A search among crystals of space group I-42m for a wanted mean nearest-neighbour distance

Calculations with PBEsol in VASP are used to search 16 crystals of space group I-42m. The target is a mean nearest-neighbour distance of 1.6863 Å, with a tolerance of 0.0400 Å. One candidate is calculated at a time. The mean atomic mass requires no new calculation. The table shows it for every candidate.

```
candidate	mean atomic mass (u)
Li2GePbS4	52.74
Mg2Sc2GaInC4	37.11
HfMnCu2S4	61.09
GaIn3Te4	115.57
Na2CdSnSe4	74.12
Li3PO4	14.47
MnCu2SnSe4	77.08
MgZn3O4	35.56
HfTi3Se8	79.49
Rb3NbO8	39.78
ZnIn2SnP4	67.20
YScAl2O6	28.38
BaCaTa2O6	63.53
KTl2AsO4	73.35
Tl2NiPbTe4	148.13
LaScAl2O6	33.38
```

Earlier results for crystals of space group I-42m show a pattern. Those with a higher mean atomic mass mostly have a larger mean nearest-neighbour distance. This guides the choice of candidates.

1. The first candidate is BaCaTa2O6. Its mean nearest-neighbour distance comes out as 2.1605 Å.
2. Too high. We move to a lower mean atomic mass and select Li3PO4, with 14.47 u. There the value is 1.7062 Å.

The search is complete after two runs. This is the crystal sought.